**Finding the biaxial strain in the (001) plane that gives Ga3In2As5 (Imm2) a chosen volume per atom**

Using SIESTA 5.4.2 with WC, we search for the biaxial strain in the (001) plane at which Ga3In2As5 (Imm2) reaches a volume per atom of 25.852 Å³, within 0.040 Å³. Calculations are available only at the following settings: 0, +1, +2 and +3 %.

We start at 0 % and obtain 25.388 Å³. The value so far is too low. Since stretching a crystal usually gives it more volume, the next setting should lie on the side this indicates, so we try +2 %. It gives 25.869 Å³. The result lies within the tolerance, so no further runs are needed. For exactly 25.852 Å³, interpolation between the runs gives about +1.93 %.